The task is to find which of 12 crystals that contain nitrogen has a minimum direct gap of 2.13 eV, within 0.10 eV. The minimum direct gap is calculated one candidate at a time with B3LYP in VASP 6.6.1. The crystal structures themselves had been relaxed beforehand with a different method, PBEsol. Before starting, we already had the mean atomic mass for all candidates, given in the following table.

| candidate | structure | mean atomic mass (u) |
|---|---|---|
| Ca3BiN | Pm-3m | 68.64 |
| CuSeCN | R3m | 42.13 |
| Si3N4 | P6_3/m | 20.04 |
| CuTeCN | R3m | 54.29 |
| TiSi4GeN8 | F-43m | 24.64 |
| AlGa2In3N6 | P31m | 49.58 |
| Y2Sc3InN6 | P3m1 | 42.63 |
| Y2Sc3GaN6 | P3m1 | 38.87 |
| CaMg2N2 | P-3m1 | 23.34 |
| MgSnN2 | P3m1 | 42.76 |
| GaN | zinc blende | 41.87 |
| ZnSiN2 | P3m1 | 30.37 |

Earlier results for crystals that contain nitrogen show that those with a higher mean atomic mass mostly have a smaller minimum direct gap. That gives a sensible way to choose which candidate to try.

1. The search begins with Y2Sc3InN6. Its minimum direct gap is 2.65 eV.
2. This is more than the target, which points toward a higher mean atomic mass. AlGa2In3N6, with 49.58 u, gives 2.13 eV.

This crystal is the answer, since its result is within the tolerance of the target.